Finding a target effective hole mass among crystals of space group R3m that contain nitrogen

Among 11 crystals of space group R3m that contain nitrogen, I searched for an effective hole mass of 0.27 mₑ within 0.01 mₑ, running r2SCAN in the unnamed code for one candidate at a time. The minimum direct gap of each candidate is known from earlier calculations:

```
candidate   minimum direct gap (eV)
YSc3InN5                        1.7
YSc2Al2N5                       1.7
SiGe4SnN8                       2.1
Al2GaIn2N5                      1.1
YSc5In2N8                       1.7
YSc2In2N5                       2.1
ScAl2B2N5                       3.3
AlGa4P4N                        0.6
CuCSN                           2.8
Y2Al2InN5                       1.7
YSc2Ga2N5                       1.8
```

For crystals of space group R3m that contain nitrogen, previous results show a trend: larger minimum direct gap, mostly larger effective hole mass. The choice of candidates follows it. Starting with YSc5In2N8, the effective hole mass comes out as 0.44 mₑ. Since the value is too high, a smaller minimum direct gap is needed. Al2GaIn2N5, with 1.1 eV, gives 0.45 mₑ. The result for Al2GaIn2N5 moved away from the target, against the rule of thumb, so minimum direct gap is not the only factor. Since the value is too high, a smaller minimum direct gap is needed. AlGa4P4N, with 0.6 eV, gives 0.27 mₑ. That is close enough to 0.27 mₑ to be within the tolerance, so this crystal is the one sought.